Screening crystals that contain gold for a target formation energy

Using VASP 6.6.1 with PBE+U, candidates from 12 crystals that contain gold are calculated one by one until one has a formation energy of −0.88 eV/atom within 0.08 eV/atom.

Already known for every candidate is its mean atomic mass, given here.

| candidate | mean atomic mass (u) |
|---|---|
| GdNi7Ag2Au2 (R-3m) | 98 |
| Ni2AgAuF7 (Imma) | 50 |
| K2CrAuF8 (Immm) | 40 |
| Sr2GdAu5S6 (C2/m) | 108 |
| Gd5Zn3Au9Si4 (P-6) | 137 |
| Li2Gd3Au7Sn2 (Pnnm) | 150 |
| VAu2O3 (C2/c) | 82 |
| Eu2Au12As6P (P-3) | 150 |
| Gd2Cu4Au2As5 (I4/mmm) | 103 |
| Gd2AlAu7P3 (I-4m2) | 139 |
| VAuF6 (P4_2/mcm) | 45 |
| VAuO2 (Ama2) | 70 |

The choice is guided by earlier results for crystals that contain gold: where the mean atomic mass is higher, the formation energy is mostly higher too. For Gd2AlAu7P3, the first candidate, the formation energy is −0.44 eV/atom. That is too high, so a crystal with a lower mean atomic mass is next: Sr2GdAu5S6, whose mean atomic mass is 108 u. It gives −1.07 eV/atom. With the value too low, Gd5Zn3Au9Si4 is tried next for its higher mean atomic mass of 137 u. Result: −0.61 eV/atom. After three runs, the search ends with no crystal found. The rule behind the search, together with the results obtained, places the wanted mean atomic mass between 108 u and 137 u. None of the remaining untried candidates lies there. Closest: Sr2GdAu5S6, with −1.07 eV/atom.